Using CHGNet 0.3.0 in the chgnet package, we calculated the mean nearest-neighbour distance of one candidate at a time, looking among 12 crystals of three elements for a value of 2.491 Å within 0.020 Å.

For every candidate, the mean atomic mass had been known beforehand. The table below gave it.

```json
[
  {"candidate": "MnFePd6", "structure": "Fm-3m", "mean atomic mass (u)": 93.66},
  {"candidate": "MgZnSe2", "structure": "P6_3mc", "mean atomic mass (u)": 61.91},
  {"candidate": "Ce2ZrO6", "structure": "Immm", "mean atomic mass (u)": 51.94},
  {"candidate": "AlGa2As3", "structure": "Imm2", "mean atomic mass (u)": 65.20},
  {"candidate": "CrIn6O12", "structure": "R-3", "mean atomic mass (u)": 49.10},
  {"candidate": "Al3AsP2", "structure": "Imm2", "mean atomic mass (u)": 36.30},
  {"candidate": "SrRuO3", "structure": "Imma", "mean atomic mass (u)": 47.34},
  {"candidate": "Y3InN4", "structure": "Cmmm", "mean atomic mass (u)": 54.70},
  {"candidate": "Ta4MoC5", "structure": "R-3m", "mean atomic mass (u)": 87.98},
  {"candidate": "SnSiO4", "structure": "Cmmm", "mean atomic mass (u)": 35.13},
  {"candidate": "CdZnS2", "structure": "P3m1", "mean atomic mass (u)": 60.48},
  {"candidate": "AlIn3N4", "structure": "P3m1", "mean atomic mass (u)": 53.43}
]
```

Earlier data on crystals of three elements showed a higher mean atomic mass mostly paired with a larger mean nearest-neighbour distance. The next candidate was chosen with this in mind.

A first run was made for CdZnS2, giving 2.421 Å.

The last value fell short of the target, so AlGa2As3, with its higher mean atomic mass of 65.20 u, was calculated next, giving 2.478 Å.

The result was within the tolerance of the target, which identified this crystal as the one sought.